This record asks which of 14 crystals that contain zinc has a formation energy of −0.5182 eV/atom, to within 0.0700 eV/atom. The formation energy is calculated for one candidate at a time with PBEsol in VASP 6.6.1.

For each candidate, the mean nearest-neighbour distance is already known from earlier calculations and is given here.

```
candidate,structure,mean nearest-neighbour distance (Å)
Ca4ZnCdN4,Cmmm,2.117
ZnNiAuPt,F-43m,2.619
Zn4TeS3,Cm,2.362
ZnCo3C,Pm-3m,1.996
MgZn2CdO4,P1,1.980
MnZnS2,P-3m1,2.526
Zn5HgSe2S4,P3m1,2.352
Na2ZnPt,P4/mmm,2.504
Mg2ZnCuO4,P-6m2,2.014
ZnCdNi4O8,F-43m,1.954
Zn3BeS4,P-43m,2.199
CaMg2ZnCd2O6,Cm,2.025
Rb4ZnAsP,R3m,2.929
Mg2Zn2SeS3,R3m,2.388
```

The choice was guided by earlier results for crystals that contain zinc: where the mean nearest-neighbour distance is larger, the formation energy is mostly higher as well.

A first calculation for Zn5HgSe2S4 returns −0.6425 eV/atom. To bring the value up, a candidate with a larger mean nearest-neighbour distance is needed. Zn4TeS3, whose mean nearest-neighbour distance is 2.362 Å, gives −0.6522 eV/atom. The rule of thumb fails for Zn4TeS3: its result is further from the target than before. Mean nearest-neighbour distance therefore cannot be the only factor, and the search continues. As the result falls short of the target, the next candidate has a larger mean nearest-neighbour distance. Mg2Zn2SeS3 (2.388 Å) yields −1.0642 eV/atom. Against expectation, Mg2Zn2SeS3 took the result away from the target. Clearly more than mean nearest-neighbour distance is involved. The search proceeds with the remaining candidates. With the result too low, the next choice is ZnNiAuPt, which has a larger mean nearest-neighbour distance (2.619 Å). The calculation gives −0.1766 eV/atom. On a linear estimate the target corresponds to a mean nearest-neighbour distance of about 2.530 Å. Among those left, MnZnS2 lies closest with 2.526 Å. Its result is −0.4805 eV/atom. The result lies within the tolerance, which makes this the crystal being looked for.